## Finding the pressure that gives CuI (zinc blende) a chosen minimum direct gap

We want the pressure at which CuI (zinc blende) has a minimum direct gap of 1.83 eV, within 0.02 eV. To find it, runs are made with G0W0@PBE in ABINIT. All structures had first been relaxed with PBE, and the calculations were then done on them. A run may be requested at 0, 2, 4 and 8 GPa, but not at any other setting.

The first run, at 0 GPa, gives 1.72 eV.

With the first run already at an end of the range and its value too low, there was just one direction left to go. Moving that way to 4 GPa gave 1.93 eV.

A linear estimate from the last two runs puts the target at roughly 2.1 GPa. We therefore run at 2 GPa, the closest available setting, and obtain 1.83 eV.

With 1.83 eV at 2 GPa, the result is close enough to 1.83 eV, and the search ends after three runs.

For reference, the runs are gathered below in the sequence in which they were performed.

| pressure (GPa) | minimum direct gap (eV) |
|---|---|
| 0 | 1.72 |
| 4 | 1.93 |
| 2 | 1.83 |